I looked for a crystal among 14 crystals that contain zinc whose band gap is 2.297 eV to within 0.100 eV, computing one at a time with revPBE in Quantum ESPRESSO.

Each candidate's volume per atom, from earlier calculations:

| candidate | structure | volume per atom (Å³) |
|---|---|---|
| ZnO | zinc blende | 12.594 |
| ZnAl2Se4 | spinel | 22.259 |
| ZnCdHgTe3 | P3m1 | 35.329 |
| Zn2AlPd | F-43m | 14.956 |
| Ba2ZnMoO6 | Fm-3m | 13.965 |
| MgZnO2 | P4/mmm | 10.119 |
| ZnAl2O4 | spinel | 9.925 |
| ZnO | rock salt | 10.353 |
| ZnS | wurtzite | 20.679 |
| MgZn3O4 | Pm-3m | 10.243 |
| ZnCdHgSe3 | P3m1 | 28.800 |
| Ba2ZnTeO6 | Fm-3m | 14.318 |
| Mg3ZnO4 | Pm-3m | 9.987 |
| Ba2ZnWO6 | Fm-3m | 14.053 |

For crystals that contain zinc, previous calculations show volume per atom and band gap mostly moving in opposite directions: a larger volume per atom, a smaller band gap. The choice follows from that.

Starting with ZnCdHgSe3: 0.000 eV. Too low. A smaller volume per atom should help, so the next candidate is Ba2ZnMoO6, with a volume per atom of 13.965 Å³. It gives 2.294 eV. This crystal fits, so the search stops.